# Searching crystals that contain gallium for a wanted minimum direct gap

Suppose we need a minimum direct gap of 3.76 eV, within 0.10 eV, and have 8 crystals that contain gallium to choose from. Using r2SCAN in the unnamed plane-wave code, we calculate the minimum direct gap of one candidate after another.

From earlier calculations we already know the mean nearest-neighbour distance for each candidate:

| candidate | structure | mean nearest-neighbour distance (Å) |
|---|---|---|
| GaIn4As2P3 | I-4m2 | 2.54 |
| YGaN2 | R-3m | 2.26 |
| LuScGa6N8 | C2/m | 2.06 |
| MgGa2SiN4 | I-42m | 1.84 |
| Li2GaInO4 | C2/m | 2.04 |
| AlGaInP3 | Imm2 | 2.40 |
| Sc3AlGaN5 | Imm2 | 2.13 |
| Al2Ga2SiO8 | C2/m | 1.77 |

For crystals that contain gallium, earlier results suggest that the minimum direct gap is mostly smaller when the mean nearest-neighbour distance is larger. We let this guide the search. We start with GaIn4As2P3. Its minimum direct gap comes out as 0.69 eV. The result is below the target, so we move to a smaller mean nearest-neighbour distance. The crystal Li2GaInO4, at 2.04 Å, gives 3.78 eV. That is close enough to the target of 3.76 eV, so this crystal is the answer.